This part searches for a value of the biaxial strain in the (111) plane that brings the density of Sn (diamond) to 5.40 g/cm³. Results within 0.01 g/cm³ count as a match. The method is SevenNet-l3i5, and the program is SevenNet. Runs are possible only at the following settings: -1.2, 0, +1.2 and +2.4 %.

The first run, at +2.4 %, gives 5.26 g/cm³. So far the result is too low. Since stretching a crystal usually lowers its density, the next setting should be 0 %. The run with 0 % gives 5.35 g/cm³.

Following a straight line through the last two points, the target lies near -1.3 %. The next run is therefore at -1.2 %. It gives 5.40 g/cm³. The target of 5.40 g/cm³ is met within the tolerance. The search took three runs.